# Picking a crystal by minimum direct gap among crystals that contain barium

Among 12 crystals that contain barium, I looked for one with a minimum direct gap of 3.1 eV, give or take 0.1 eV. Each candidate was calculated separately with r2SCAN in VASP. Here is the formation energy for each candidate, taken from earlier calculations:

```
candidate   structure  formation energy (eV/atom)
KBaNbSnO6       F-43m                      -2.675
BaNaZrBiO6     P4/nmm                      -2.445
Ba2BrN           R-3m                      -1.523
BaCaHf2O6        I4mm                      -3.678
BaTiAl2O6         R32                      -2.991
BaCaTi2O6        P4mm                      -3.437
BaS         NiAs type                      -2.329
BaCaSn2O6        Amm2                      -2.436
BaZrB2O6          R-3                      -3.206
BaMoSe4        I4_1/a                      -1.001
BaHfSb2O8       P-3m1                      -2.288
BaSrZrTiO6       Pmm2                      -3.536
```

Earlier results for crystals that contain barium show that a higher formation energy mostly goes with a smaller minimum direct gap, so that's a useful guide for picking the next candidate. Starting with BaCaHf2O6, the calculated minimum direct gap is 4.3 eV. Since the result is above the target, I picked a crystal with a higher formation energy, BaTiAl2O6 with -2.991 eV/atom, and got 1.9 eV. Going by a straight line through the last two results, the target sits at roughly -3.335 eV/atom in formation energy. Next is BaCaTi2O6 (-3.437 eV/atom), the closest match left, at 2.7 eV. Drawing a straight line through the previous two points, the target should be near a formation energy of -3.660 eV/atom. The nearest remaining candidate is BaSrZrTiO6, at -3.536 eV/atom, which gives 3.1 eV. This crystal fits 3.1 eV, which means the search is over after four runs.